Calculations with PBE+D3(BJ) in GPAW 26.7.0 were used to find the pressure at which MoPI (P-6m2) has a density of states near the Fermi level of 0.630 states/eV per atom, within 0.007 states/eV per atom. No setting other than 0, 1.5, 3 and 6 GPa is accessible to the calculations.

The first run, at 0 GPa, gave 0.711 states/eV per atom. Starting at the limit of the range, the first run gave too high a value. The remaining settings all lie on one side of it. Of these, 3 GPa comes next. Its run gives 0.625 states/eV per atom. This lies within the tolerance of the target value. No further runs are needed.